Calculations with EAM in LAMMPS determine at which strain along [110] under uniaxial stress the minimum optical phonon frequency of FeNi (P4/mmm) comes to 314.3 cm⁻¹ within 3.0 cm⁻¹. The available settings are limited to -3, -2, -1 and 0 %.

Our starting point is -1 %, with a result of 358.6 cm⁻¹. The result lies above the target, so we probe -2 % to see which way the value moves. This run gives 338.2 cm⁻¹. From a straight line through the two most recent runs, the target lies at roughly -3.2 %. At -3 %, the closest available setting, we find 313.9 cm⁻¹. This satisfies the tolerance, and the search concludes.